For HgPt5P (P4/mmm), we look for the biaxial strain in the (001) plane that gives a mean nearest-neighbour distance of 2.59 Å within 0.01 Å, using SevenNet-l3i5 calculations in SevenNet. Runs are possible only at 0, +1.2, +2.4 and +3.6 %, and the search therefore stays within this set.

At +1.2 %, the first calculation yields 2.57 Å. The current value is too low. Since stretching a crystal usually moves its atoms apart, the search moves to +3.6 %, which gives 2.61 Å. A straight line through the two latest runs points to about +2.4 %. The closest available setting, +2.4 %, returns 2.59 Å. This lies within the tolerance, and the search ends after three runs.